## Which of the films with (001) faces that contain oxygen has the wanted electron affinity

Calculations in CP2K with optB88-vdW give the electron affinity of one candidate at a time. The search covers 9 films with (001) faces that contain oxygen. The target is 3.84 eV, within 0.10 eV. Structure relaxation was done separately, with PBEsol. The band gap of every candidate is known from earlier calculations. Here they are.

| candidate | crystal structure | film | band gap (eV) |
|---|---|---|---|
| Li2CO3(001) | C2/c | 5.6 Å | 5.118 |
| NbGaO4(001) | C2/m | 12.6 Å | 3.347 |
| TaAlO4(001) | – | 10 Å, O at the surface | 3.080 |
| TaAlTeO3(001) | – | 10 Å, Te at the surface | 0.202 |
| TiGeO4(001) | P2_1/c | 9.8 Å | 2.000 |
| Al2Si2O7(001) | C2/c | 13.2 Å | 4.877 |
| TaAlSeO3(001) | – | 10 Å, Se at the surface | 1.233 |
| Bi2O3(001) | P-42_1c | 11.1 Å | 1.823 |
| ScInO3(001) | C2/m | 6.6 Å | 2.664 |

Among films with (001) faces that contain oxygen, a larger band gap mostly goes with a smaller electron affinity. Earlier results show this. We use it to pick the next candidate. Candidate one is ScInO3(001). Its calculated electron affinity is 4.21 eV. The value is above the target. Next is TaAlO4(001), with a larger band gap of 3.080 eV. It gives 3.99 eV. The linear estimate is a band gap of about 3.364 eV. Nearest among the rest is NbGaO4(001), with 3.347 eV. Its result is 3.91 eV. Close enough. This is the crystal with a result near 3.84 eV, and no more candidates are needed.